Here is a search problem. For AlN (wurtzite), at which biaxial strain in the (0001) plane does the band gap come to 3.2 eV within 0.1 eV? The runs use PBE in VASP. The available settings are limited to 0, +1.5, +3 and +4.5 %.

Our first try is at 0 %, and it comes out at 4.1 eV. We began at one end of the range and got a value above the target. The search can only continue in one direction now. Trying +1.5 % gives 3.8 eV. From the last two results, a straight line suggests about +4.5 %. So we try +4.5 %, the nearest available setting. The result is 3.2 eV. We are within the tolerance now, and the search stops.

To keep track of the steps, the following table gives each run in turn, starting with the first.

```
strain (%)  band gap (eV)
0                     4.1
1.5                   3.8
4.5                   3.2
```